For ZnCdTe2 (P3m1), the strain along [11-20] under uniaxial stress is sought at which the volume per atom equals 30.86 Å³ to within 0.02 Å³. The runs are done with bond-order in LAMMPS 22 Jul 2025. Runs are available only at -1.5, -0.75, 0, +0.75 and +1.5 %.

The search starts at 0 %, which gives 30.70 Å³.
It is known that stretching a crystal usually gives it more volume. The value so far being too low, +0.75 % was chosen next and gave 30.79 Å³.
A linear estimate points to roughly +1.33 %, so the next run is at the nearest setting, +1.5 %. It gives 30.87 Å³.
The target of 30.86 Å³ is met within the tolerance, and the search is complete.